For Li2VCuS4 (P-42m), the biaxial strain in the (110) plane is sought at which the volume per atom equals 23.17 Å³ within a tolerance of 0.02 Å³. The calculations are done with CHGNet 0.3.0 in the chgnet package. The settings for which runs can be made are limited to -1, 0, +1 and +2 %. Values between or beyond these cannot be calculated.

At 0 %, the first calculation yields 23.33 Å³.

The result so far is too high, and since stretching a crystal usually gives it more volume, the setting −1 % is the appropriate next step. It gives 23.17 Å³.

This is within the tolerance, and the search ends here.